**InAs (wurtzite): finding the strain along [0001] under uniaxial stress that gives the wanted minimum direct gap**

Target: a minimum direct gap of 0.270 eV for InAs (wurtzite), within 0.010 eV. To get there, the strain along [0001] under uniaxial stress is changed and each run is calculated in VASP with HSE06. Runs can be done only at 0, +1, +2 and +3 %.

Run 1, at 0 %, yields 0.470 eV. With the first run at the end of the range and the result too high, the search can only go one way. +1 % comes next and gives 0.400 eV.

The last two runs, joined by a straight line, put the target near +2.9 %. Next is +3 %, the nearest available, with 0.276 eV. Close enough to 0.270 eV. Stopped after three runs.